### The pressure at which Al2O3 (R-3c) attains a chosen band gap

Using VASP with PBEsol, we looked for the pressure at which Al2O3 (R-3c) attains a band gap of 6.30 eV, accepting results within 0.04 eV. Runs are available at 0, 5, 10, 15 and 20 GPa and at no other settings.

The first run, at 0 GPa, gives 6.03 eV.
Because the first run was already at a limit of the range and came out too low, the remaining choices all fall on one side. 10 GPa was next in line and produced 6.50 eV.
The linear estimate based on the last two runs is about 5.7 GPa. Running at 5 GPa, the nearest setting on offer, gives 6.27 eV.
That result lies within the tolerance, and no further runs were needed. The search took three runs in total.